Which of 10 crystals of space group C2/c has a band gap of 0.53 eV, within 0.10 eV? The band gap is calculated with r2SCAN in VASP 6.6.1, one candidate at a time. Before these calculations, the structures were relaxed with a different method, PBEsol.

To guide the search, we use the mean atomic mass of each candidate, which is already available:

<table>
<tr><th>candidate</th><th>mean atomic mass (u)</th></tr>
<tr><td>Na3Bi2</td><td>97.39</td></tr>
<tr><td>Cs3Bi2</td><td>163.34</td></tr>
<tr><td>FeAs4</td><td>71.11</td></tr>
<tr><td>PdP2</td><td>56.12</td></tr>
<tr><td>K3Bi2</td><td>107.05</td></tr>
<tr><td>Fe4B3</td><td>36.54</td></tr>
<tr><td>ZnGeO3</td><td>37.20</td></tr>
<tr><td>NaTaGeO5</td><td>44.57</td></tr>
<tr><td>SnO2</td><td>50.24</td></tr>
<tr><td>Rb3Bi2</td><td>134.87</td></tr>
</table>

Since earlier results for crystals of space group C2/c show the band gap mostly falling as the mean atomic mass rises, we choose candidates with this in mind. Starting with SnO2, we find a band gap of 1.18 eV. We are above the target, so we move to FeAs4, with a higher mean atomic mass of 71.11 u. Its result is 0.52 eV. That matches the target of 0.53 eV, and the search is complete.